Search among 12 crystals that contain gallium for an elastic constant C12 of 91 GPa, within 4 GPa. Each elastic constant C12 is calculated separately, with PET-OMat-S in UPET.

Below is the formation energy for each candidate, taken from earlier calculations.

| candidate | formation energy (eV/atom) |
|---|---|
| GaIn2As2P5 (R3m) | -0.008 |
| GaPb6Bi (R-3m) | 0.071 |
| Al4GaIr5 (P4/mmm) | -0.836 |
| Ga2InAs3 (P3m1) | -0.275 |
| Al4GaIn7N12 (P3m1) | -0.404 |
| Al4GaCo5 (P4/mmm) | -0.540 |
| GaB4PN4 (R3m) | -0.488 |
| GaCu3Ag3Sb (R3m) | 0.120 |
| Ga2InCuTe4 (I-42m) | -0.171 |
| Sc6AlGaC2 (P4/mmm) | -0.654 |
| GaFe3C (Pm-3m) | -0.088 |
| GaIn2P3 (P3m1) | -0.265 |

Earlier data on crystals that contain gallium help here. Those with a higher formation energy tend to have a lower elastic constant C12. So the formation energy points to the next candidate. For Al4GaIr5, the first candidate, the calculation gives 179 GPa. The result is above the target. So the next pick is Ga2InAs3, with a higher formation energy of -0.275 eV/atom. It gives 33 GPa. Draw a straight line through the last two results. The target falls at a formation energy of roughly -0.498 eV/atom. Next: GaB4PN4, with -0.488 eV/atom. It gives 137 GPa. From the last two results, a straight line gives a formation energy of about -0.394 eV/atom. The candidate Al4GaIn7N12, at -0.404 eV/atom, is nearest. It gives 89 GPa. Al4GaIn7N12 gives 89 GPa. This meets the target of 91 GPa. The search took four runs.